At which biaxial strain in the (0001) plane does the volume per atom of SiGe (P-3m1) reach 21.62 Å³, within 0.05 Å³? Calculations with Tersoff in LAMMPS answer this. Runs can only be done at 0, +1, +2 and +3 %. Nothing in between is available.

We start at 0 % and obtain 21.27 Å³.

The value so far is too low. Since stretching a crystal usually gives it more volume, the next run moves to +2 %, which gives 21.94 Å³.

A straight line through the two latest runs crosses the target at about +1.0 %. The run at +1 %, nearest to this, gives 21.60 Å³.

This lies within the tolerance, and the search ends.